Task for Ba2IClF2 (P4mm): tune the strain along [110] under uniaxial stress until the band gap hits 4.513 eV, within 0.004 eV. All runs use PBE in ABINIT. We take structures that were relaxed beforehand with PBEsol, not with the method of these calculations. We can run the calculations only at -1, -0.5, 0, +0.5 and +1 %.

We begin with 0 %, which yields 4.480 eV. The result lies below the target. To find out which way to go, we run at −0.5 % and get 4.457 eV.

The linear estimate from the last two runs points to +0.72 %. We run at +0.5 %, the closest setting we have, and get 4.498 eV. Drawing a straight line through the last two points puts the target near +0.87 %. At +1 %, the nearest option, we obtain 4.516 eV. That lies close enough to 4.513 eV, and the search ends after four runs.

All runs so far appear here in order:

```
strain (%)  band gap (eV)
0                   4.480
−0.5                4.457
0.5                 4.498
1                   4.516
```